## Searching crystals that contain gallium for a given effective hole mass

Which of 13 crystals that contain gallium has an effective hole mass of 0.65 mₑ, within 0.02 mₑ? The effective hole mass is calculated with revPBE in SIESTA 5.4.2, one candidate at a time. All geometries come from an earlier relaxation with PBEsol.

The table lists the minimum direct gap of each candidate, taken from earlier calculations.

```
candidate        structure  minimum direct gap (eV)
AlGa4InN6               Cm                    1.734
Al2GaIn3As3P3           Cm                    1.255
Ga6AsP5              P-4m2                    1.635
AlGa2P3             Cmc2_1                    1.785
YScGaN3               P3m1                    1.815
Ga4InBN6                Cm                    1.574
Al5GaN6               P3m1                    3.654
Ga4In2AsP5              Cm                    0.759
GaP            zinc blende                    2.244
LaYGa2O6            P4/mmm                    3.233
VGaC2               P6_3mc                    0.826
GaInP2                 R3m                    0.890
Sc2GaIn2N5             R3m                    1.530
```

Earlier results for crystals that contain gallium show that those with a larger minimum direct gap mostly have a larger effective hole mass. This guides the choice of candidate.

For Ga6AsP5, the first candidate, the effective hole mass comes out as 0.21 mₑ. The last result is too low. A larger minimum direct gap points to LaYGa2O6 (3.233 eV), which gives 0.86 mₑ. The last result is too high. A smaller minimum direct gap points to YScGaN3 (1.815 eV), which gives 0.65 mₑ. This crystal meets the target of 0.65 mₑ, and the search ends after three runs.